Finding the right biaxial strain in the (100) plane for a chosen density in Hg3TeS2 (C2)

The aim is to find the biaxial strain in the (100) plane that gives Hg3TeS2 (C2) a density of 8.03 g/cm³, within 0.02 g/cm³. This is worked out with a series of calculations using PBE+D3(BJ) in VASP 6.6.1. Runs are possible at 0, +1.2, +2.4 and +3.6 %, and at no other settings.

At +2.4 %, the first calculation comes out at 8.15 g/cm³.

The value so far is too high. Since stretching a crystal usually lowers its density, the next setting to try is +3.6 %, which gives 8.04 g/cm³.

That is close enough, and the search ends.